# Searching crystals of three elements for a wanted maximum zone-centre phonon frequency without LO shift

I looked for a maximum zone-centre phonon frequency without LO shift of 614.6 cm⁻¹, within 20.0 cm⁻¹, among 8 crystals of three elements. Each candidate was calculated in turn, using PET-OMat-S in UPET.

The mean atomic mass is already known for every candidate. Here it is:

| candidate | structure | mean atomic mass (u) |
|---|---|---|
| Sc3V3N8 | P-6 | 28.55 |
| GaIn3Sb4 | P-43m | 112.65 |
| Zr3CN2 | I4/mmm | 52.28 |
| Mg2In3Ag3 | P-6m2 | 89.58 |
| YCoO3 | R-3c | 39.17 |
| TiNbO4 | Cmmm | 34.13 |
| GaFe2Co | F-43m | 60.09 |
| Al3NiCu2 | Fmm2 | 44.46 |

Among crystals of three elements, a higher mean atomic mass mostly goes with a lower maximum zone-centre phonon frequency without LO shift. That guides the choice here. The first candidate was Zr3CN2. Its maximum zone-centre phonon frequency without LO shift came out at 541.1 cm⁻¹. That falls short. A crystal with a lower mean atomic mass should help, so I ran Al3NiCu2, whose mean atomic mass is 44.46 u. It gave 373.0 cm⁻¹. That didn't follow the rule. The result for Al3NiCu2 moved away from the target, so more than mean atomic mass matters here. I kept going. Since the value fell short of the target, TiNbO4 was chosen for its lower mean atomic mass of 34.13 u. Its result was 635.4 cm⁻¹. From the last two results, a linear estimate suggests a mean atomic mass of about 34.95 u. So I ran YCoO3, whose mean atomic mass of 39.17 u is closest. That gave 627.0 cm⁻¹. This one fits, so I stopped here.